For TiWO5 (Amm2), the density should reach 5.48 g/cm³, within 0.02 g/cm³. The biaxial strain in the (001) plane needed is found with PBE in VASP 6.6.1. The choice is limited to -2.4, -1.2, 0, +1.2 and +2.4 %, since runs are possible only there.

The first run, at 0 %, gives 5.56 g/cm³. +2.4 % comes next and gives 5.39 g/cm³. It was chosen because the value so far is too high and stretching a crystal usually lowers its density. Through the last two results, a straight line meets the target at about +1.1 %, so the next run is at +1.2 %. It gives 5.48 g/cm³. The result is within the tolerance, and no further run is needed.